The target is a lattice parameter a of 12.0931 Å (within 0.0200 Å) for In2S3 (Cc). Calculations with PET-MAD-S 1.6 in UPET locate the required share of S replaced by Se. We considered exclusively the values 0, 33.3, 66.7, 83.3 and 100 %.

At 66.7 %, the initial calculation yields 12.3903 Å. Above target after one run, the search continues at 100 %, with a result of 12.5483 Å. Linear estimation from the last two points suggests about 4 %, so 0 % is run next, yielding 12.0970 Å. Since this matches the target of 12.0931 Å within the tolerance, no further runs are needed.

In order of execution, the calculations discussed above are as follows.

| share replaced (%) | a (Å) |
|---|---|
| 66.7 | 12.3903 |
| 100 | 12.5483 |
| 0 | 12.0970 |